# Finding the strain along [001] under uniaxial stress that gives Sc2TaNbO8 (P2) a chosen minimum direct gap

We want to know at which strain along [001] under uniaxial stress the minimum direct gap of Sc2TaNbO8 (P2) comes to 4.231 eV, allowing a deviation of 0.006 eV. Calculations with r2SCAN in VASP 6.6.1 give the answer. Keep in mind that the settings are fixed in advance. Only -2.25, -1.5, -0.75 and 0 % can be used.

As a starting point, we take −2.25 %. The result is 4.248 eV. The first run was made at an extreme setting, and the result was above the target. This leaves settings on one side only. We therefore try −1.5 % next and obtain 4.219 eV. Neither −2.25 % nor −1.5 % gives a result within the tolerance, although 4.231 eV lies between their results and no setting exists between them. Of the two, −1.5 % is closer, with 4.219 eV. If we draw a straight line between the two results, it meets the target at about −1.81 %.